### Matching a target work function within films with (110) faces that contain tantalum

To find a crystal among 15 films with (110) faces that contain tantalum with a work function of 4.75 eV to within 0.05 eV, sequential PBE calculations were carried out in GPAW. Prior calculations supplied the mean nearest-neighbour distance for the candidates, which is tabulated as follows.

| candidate | crystal structure | film | mean nearest-neighbour distance (Å) |
|---|---|---|---|
| Ta2CoMo(110) | Heusler | 8.9 Å | 2.634 |
| Ta(110) | bcc | 9.4 Å | 2.787 |
| TaNbC2(110) | P4/mmm | 6.7 Å | 2.164 |
| TaNbGa6(110) | Cmme | 6.9 Å | 2.647 |
| TaVC2(110) | P4/mmm | 6.5 Å | 2.101 |
| TiTaSi4(110) | F222 | 6.3 Å | 2.452 |
| TaReSi4(110) | C2/m | 9.0 Å | 2.543 |
| Ta2V3B5(110) | – | 8 Å, Ta at the surface | 2.139 |
| TaMo(110) | – | 9 Å, Mo at the surface | 2.660 |
| TiTaNbC3(110) | I4mm | 8.9 Å | 2.121 |
| Ta2NbC3(110) | I4/mmm | 6.7 Å | 2.158 |
| TaAlNiRu(110) | P4mm | 8.6 Å | 2.538 |
| TaAlCoRu(110) | P4mm | 6.6 Å | 2.546 |
| ZrTaC2(110) | P4/mmm | 6.9 Å | 2.233 |
| TiTaRu2(110) | P4/mmm | 4.4 Å | 2.578 |

Earlier results for films with (110) faces that contain tantalum showed that those with a larger mean nearest-neighbour distance mostly had a larger work function. This trend guided the choice of candidates.

For TiTaSi4(110), calculated first, the work function came out as 4.21 eV. This result was too low, so a crystal with a larger mean nearest-neighbour distance was taken next: TaMo(110), with 2.660 Å, gave 4.34 eV. To raise the result, we selected Ta(110), whose mean nearest-neighbour distance of 2.787 Å was larger, and obtained 4.77 eV. The search among crystals ended here, as this candidate matched the target within the tolerance.